Here we search among crystals. There are 11 crystals that contain strontium to choose from. We want a minimum direct gap of 3.373 eV (within 0.100 eV). Each calculation uses VASP with r2SCAN+D3(BJ) and covers one candidate.

Each candidate's formation energy is known from earlier calculations. The table lists them.

```
candidate             formation energy (eV/atom)
SrPbH4 (P4/nmm)                           -0.203
SrMg2Bi2 (P-3m1)                          -0.737
Sr2Si (antifluorite)                      -0.467
NaSrIn3P4 (P-43m)                         -0.418
SrBiS2F (P4/nmm)                          -2.066
SrSe (rock salt)                          -2.409
SrSnO2 (P4mm)                             -2.193
SrPbCl4 (P4/nmm)                          -2.004
SrTe (rock salt)                          -2.058
K2SrH2Br2 (P4/mmm)                        -1.357
SrS (rock salt)                           -2.553
```

We can use a trend seen in crystals that contain strontium. Those with a higher formation energy mostly have a smaller minimum direct gap.

1. First up: SrPbH4. We get a minimum direct gap of 1.009 eV.
2. With the result below the target, the search moved to SrTe, whose formation energy is lower at -2.058 eV/atom, and obtained 2.858 eV.
3. Since the value is too low, a crystal with a lower formation energy is chosen next. This is SrSe, with -2.409 eV/atom, and it gives 3.205 eV.
4. To bring the value up, the next candidate has a lower formation energy: SrS (-2.553 eV/atom). The result is 3.354 eV.

That is our crystal. In total we made four runs.